**Screening films that contain selenium for a chosen ionisation energy**

We search 13 films that contain selenium for an ionisation energy of 5.51 eV, within 0.07 eV, calculating one candidate after another with r2SCAN in VASP. We already have the mean nearest-neighbour distance for all candidates from earlier calculations. Here they are.

| candidate | crystal structure | film | mean nearest-neighbour distance (Å) |
|---|---|---|---|
| MgHgSe2(11-20) | R3m | 4.3 Å | 2.526 |
| MnSeO3(100) | Pnma | 9.0 Å | 1.806 |
| NaCrSe2(11-20) | R-3m | 7.3 Å | 2.568 |
| Zn3Te2Se(11-20) | P3m1 | 6.4 Å | 2.503 |
| MgCdSe2(11-20) | R3m | 8.6 Å | 2.546 |
| Li2Se(110) | antifluorite | 17.0 Å | 2.556 |
| SnSeS(110) | Imma | 10.6 Å | 2.571 |
| Ge4SnTe4Se(11-20) | R3m | 6.3 Å | 2.650 |
| MgZn2Se3(010) | Imm2 | 18.3 Å | 2.446 |
| ZnSe(10-10) | wurtzite | 14.0 Å | 2.411 |
| Zn2CdSe3(11-20) | P3m1 | 4.1 Å | 2.411 |
| SnPbTeSe(100) | P4/nmm | 8.8 Å | 2.892 |
| Mg3HgSe2S2(11-20) | P3m1 | 6.2 Å | 2.454 |

In earlier results for films that contain selenium, the ionisation energy was mostly lower where the mean nearest-neighbour distance was larger. This tells us which candidate to try next. The first candidate is MgCdSe2(11-20), and its ionisation energy comes out as 6.29 eV. Above the target, so a larger mean nearest-neighbour distance is next: SnPbTeSe(100) with 2.892 Å. Result: 4.51 eV. From the last two results, a straight line gives a mean nearest-neighbour distance of about 2.698 Å. Closest among the rest is Ge4SnTe4Se(11-20) at 2.650 Å, which gives 5.09 eV. That is too low, so the next pick has a smaller mean nearest-neighbour distance: Li2Se(110), at 2.556 Å. It gives 5.48 eV. That is close enough to 5.51 eV. This crystal is the answer, and the search took four runs.